**On the biaxial strain in the (10-10) plane required for a given mean nearest-neighbour distance of ZnHgTeSe (R3m)**

To find the biaxial strain in the (10-10) plane at which ZnHgTeSe (R3m) has a mean nearest-neighbour distance of 2.547 Å (within 0.002 Å), I ran a series of Stillinger-Weber calculations in LAMMPS 22 Jul 2025. Runs are possible at -3, -2, -1 and 0 % and at no other settings.

At 0 %, the calculation gives 2.551 Å. At this point the result is too high. It is known that stretching a crystal usually moves its atoms apart, so the search moves to -2 %. This gives 2.530 Å. The next setting, -1 %, lies between -2 % and 0 %, whose results bracket the target. It gave 2.540 Å. The target of 2.547 Å falls between the results obtained at the neighbouring settings -1 % and 0 %. Neither is within the tolerance, so no setting is found. The closest result is the one for 0 %, namely 2.551 Å. A linear estimate between the two points gives about -0.4 %.